A crystal among crystals of space group Pm-3m with the target transverse speed of sound

The question was which of these 9 crystals of space group Pm-3m reaches a transverse speed of sound of 2.061 km/s, give or take 0.100 km/s. I worked through them one by one with MACE-MPA-0 in MACE. For each candidate, the volume per atom is known from calculations done before:

```
candidate  volume per atom (Å³)
Sc3GaN                   16.814
Sc3AlN                   17.131
ZnCd3O4                  12.852
Mg3PbS4                  20.655
SnPb3Te4                 34.755
Cd4Se3S                  22.998
Cr3GaN                   11.178
Sc3InN                   17.930
Mn3AlC                   11.294
```

Earlier results for crystals of space group Pm-3m show that those with a larger volume per atom mostly have a lower transverse speed of sound, so I used that to guide my choice.

The first candidate was Sc3GaN. Its transverse speed of sound is 4.554 km/s.

That was too high. I tried SnPb3Te4 next, with a volume per atom of 34.755 Å³, which is larger, and found 1.659 km/s.

That was too low. I tried Cd4Se3S next, with a volume per atom of 22.998 Å³, which is smaller, and found 2.063 km/s.

So this one fits, and I did not need to look further.